Search over biaxial strain in the (0001) plane for MgZn3O4 (P3m1): the strain normal to the plane should come to −0.48 % within 0.10 %. Calculations: PBE, VASP. Calculations can be done at -1, -0.5, +0.5 and +1 % only.

The first run, at −0.5 %, gives 0.48 %. The value so far is too high. Since a crystal that is stretched in a plane usually gets thinner across it, the next setting is +1 %, which gives −0.99 %. On a straight line through the last two runs, the target falls at about +0.48 %. The run at +0.5 %, closest to that, gives −0.49 %. That is near enough to −0.48 %, so the search ends after three runs.